Calculations with r2SCAN in the unnamed code locate the share of Ga replaced by In at which the lattice parameter b of Al5Ga3Sb4As4 (Cm) comes to 8.416 Å, accepting a deviation of 0.010 Å. We compute this quantity only at 0, 33.3, 66.7 and 100 %.

Starting at 66.7 %, we obtain a value of 8.569 Å.

This is too high, and a single run does not show which way to go, so we add a second run at 100 %, which gives 8.635 Å.

The value departs further from the target, so the next run lies on the opposite side, at 0 %. It yields 8.413 Å.

With this value inside the tolerance around the target of 8.416 Å, the search concludes.